# Search over biaxial strain in the (0001) plane for a set mean nearest-neighbour distance of WMo2 (CdI2 type)

At what biaxial strain in the (0001) plane does the mean nearest-neighbour distance of WMo2 (CdI2 type) reach 2.662 Å, within 0.004 Å? To be settled by PBEsol calculations in VASP. We are restricted to 0, +1.2, +2.4 and +3.6 %. Any other setting cannot be run.

The first calculation, at 0 %, comes out at 2.718 Å. An end setting was used first and its value is too high. Only one side is left to search, and +1.2 % comes next, with 2.692 Å.

The last two runs, joined by a straight line, meet the target at roughly +2.6 %. Using +2.4 %, the nearest available, gives 2.664 Å. That meets the target of 2.662 Å within tolerance. No further runs needed.